The search described below seeks the thickness of a film with (0001) faces at which CdSnO3 (R-3) has a minimum direct gap of 1.33 eV, within 0.03 eV, with every run done with PBEsol in Quantum ESPRESSO. Runs are available at 5, 10, 15 and 20 Å and at no other settings, which means the setting in question can only be one of these.

Starting at 5 Å, the calculation gives 1.98 eV. With the first run placed at an extreme setting and its result too high, the remaining choices all lay on one side of it. The search therefore continued with 10 Å, and the result there was 1.66 eV. Since the step was in the right direction yet too small, the next setting, 15 Å, lies further on. It gives 1.45 eV. The last step went in the right direction but not far enough, so the next run goes further, to 20 Å, and gives 1.34 eV. This satisfies the tolerance, and the search is complete.

Each run mentioned above appears in the table that follows, listed in the sequence in which it was made.

```
thickness (Å)  minimum direct gap (eV)
5                                 1.98
10                                1.66
15                                1.45
20                                1.34
```